**Tuning the mean nearest-neighbour distance of KBr (rock salt) by biaxial strain in the (111) plane**

The question addressed is which biaxial strain in the (111) plane brings the mean nearest-neighbour distance of KBr (rock salt) to 3.2882 Å, within 0.0010 Å. Answers are obtained from PBE+D3(BJ) calculations carried out in CP2K. Calculations are available only at the following settings: -2.4, -1.6, -0.8 and 0 %.

The first run, at -2.4 %, gives 3.2727 Å. The result up to this point is too low. Given that stretching a crystal usually moves its atoms apart, the setting -1.6 % is examined next. It gives 3.2802 Å. Drawing a straight line through the two most recent points, one expects the target at roughly -0.75 %. The run at -0.8 %, the nearest available setting, gives 3.2877 Å. This value satisfies the tolerance, and the search therefore ends.

The complete set of runs, arranged in the order in which they were made, is given in the table below.

```
strain (%)  mean nearest-neighbour distance (Å)
-2.4                                     3.2727
-1.6                                     3.2802
-0.8                                     3.2877
```